Calculations with optB86b-vdW, run in VASP, can tell us at which share of Ta replaced by Nb the band gap of Ta2O5 (Cmmm) comes to 1.742 eV, within a tolerance of 0.050 eV. These calculations start from structures that had already been relaxed, using PBEsol rather than the method applied here. The calculations can only be carried out at a fixed set of settings, namely 0, 25, 50, 75 and 100 %.

A first calculation at 25 % yields 1.925 eV. That is too high, and a single run does not show which way to move, so a second run is made at 0 %. It gives 2.192 eV. The last two points, joined by a straight line, suggest about 42 %. So the next run is at 50 %, the nearest setting, with a result of 1.845 eV. Drawing a straight line through the two most recent results points to about 65 %. We take the closest setting, 75 %, and get 1.615 eV. Here the search comes up empty. The results for 50 % and 75 % lie on either side of 1.742 eV, and there is no setting between them to try. Neither is within the tolerance, though 50 % is the closer one, with 1.845 eV. Joining the two results with a straight line gives an estimate of about 61 %.